We look for a crystal among 10 sheets that contain hafnium with an ionisation energy of 4.91 eV. A result within 0.07 eV counts. Each candidate is calculated on its own with r2SCAN+D3(BJ) in VASP. Below is the mean nearest-neighbour distance of each candidate. These numbers are from earlier calculations.

```
candidate	form	mean nearest-neighbour distance (Å)
Hf2SnS6	2 layers	2.52
ZrHf2Te2S4	2 layers	2.61
Hf2TiS6	2 layers	2.47
ZrHf2Se5S	2 layers	2.62
HfPt2S6	single layer	2.42
Zr2HfSnS8	2 layers	2.54
HfTeSe	parallel, Se over Se	2.74
Hf2Sn2Se5S3	single layer	2.61
Hf3Te2Se3S	single layer	2.67
ZrHfSn2S8	2 layers	2.54
```

For sheets that contain hafnium, earlier results show that the mean nearest-neighbour distance and the ionisation energy mostly move in opposite ways. So a larger mean nearest-neighbour distance points to a lower ionisation energy. I chose candidates with this in mind. We start with ZrHfSn2S8. The result is 6.95 eV. The result is above the target. The next candidate should have a larger mean nearest-neighbour distance. We choose HfTeSe, at 2.74 Å. It gives 4.92 eV. It meets the target within the tolerance. The search needed two runs to find this crystal.